Search among crystals that contain hafnium for a given volume per atom

Of 10 crystals that contain hafnium, one is sought whose volume per atom comes to 10.213 Å³, within 0.300 Å³. Each candidate is calculated in turn with PW91 in VASP.

The table lists the known mean atomic mass of every candidate.

```
candidate    structure  mean atomic mass (u)
Zr2HfTaN4        P-6m2                    75
ZrHfN2           P-6m2                    74
HfMoPC            P3m1                    79
HfW2       cubic Laves                   182
HfTiVN3           P3m1                    53
HfMoCN            P3m1                    75
HfTiN2          P4/mmm                    64
HfRu         CsCl type                   140
HfPt         CsCl type                   187
ZrHfMo4N6        P-3m1                    61
```

For crystals that contain hafnium, earlier results link a higher mean atomic mass to a larger volume per atom in most cases. The choice of the next candidate follows this trend.

For the first candidate, ZrHfMo4N6, the volume per atom comes out as 10.749 Å³.

Since the value lies above the target, HfTiVN3 is chosen next for its lower mean atomic mass of 53 u. It yields 10.081 Å³.

This is the crystal that was looked for, and the search stops here.